The question here is at which thickness of a hydrogen-capped film with (001) faces the ionisation energy of Si (diamond) reaches 5.4 eV, to within 0.1 eV. We answer it with PBE calculations in CP2K. Keep in mind that a different method, PBEsol, was used to relax the crystal structures before these calculations were done. The available settings are 5.4, 10.9, 16.3 and 21.7 Å. Any answer therefore has to be one of these values.

The first run, at 16.3 Å, gives 4.9 eV. The result lies below the target, but from a single run the right direction is unknown. A run at 21.7 Å gives 4.8 eV. We stepped the wrong way. Going the other way, to 10.9 Å, gives 5.0 eV. That was a step the right way, yet too small. The next run is further on, at 5.4 Å, and it yields 5.4 eV. This meets the target within the tolerance, and the search stops here. All together, four runs were made.